SiGe3 (R3m): setting minimum direct gap by thickness of a hydrogen-capped film with (11-20) faces

At which thickness of a hydrogen-capped film with (11-20) faces does SiGe3 (R3m) reach a minimum direct gap of 1.10 eV, within 0.03 eV? Runs with PBEsol+D3(BJ)-ATM in the unnamed code answer this. Only 5.9, 7.9, 9.8 and 11.8 Å are open for calculation.

At 5.9 Å the result is 1.42 eV.

Too high on the first run, which already used an extreme setting. The search can only continue on the opposite side. 7.9 Å gives 1.11 eV.

The target is met within tolerance after two runs. No further runs.